Share of Ba replaced by Sr as a control parameter for the band gap of BaO (NiAs type)

This section describes a search for the share of Ba replaced by Sr that brings the band gap of BaO (NiAs type) to 2.9 eV, with a tolerance of 0.1 eV. All runs use r2SCAN in the unnamed code. Runs are possible at the following settings only: 0, 33.3, 66.7, 83.3 and 100 %.

At 83.3 %, a value of 3.3 eV is obtained in the first run. With the value too high and the direction unknown, the next run is placed at 33.3 %, where 3.1 eV is found. To continue the change that moved the value toward the target, the next run is placed at 0 %. The result is 2.9 eV. With this result inside the tolerance, the search is complete after three runs.

A complete record of the runs is given in the following table, ordered as they were performed.

```
share replaced (%)  band gap (eV)
83.3                          3.3
33.3                          3.1
0                             2.9
```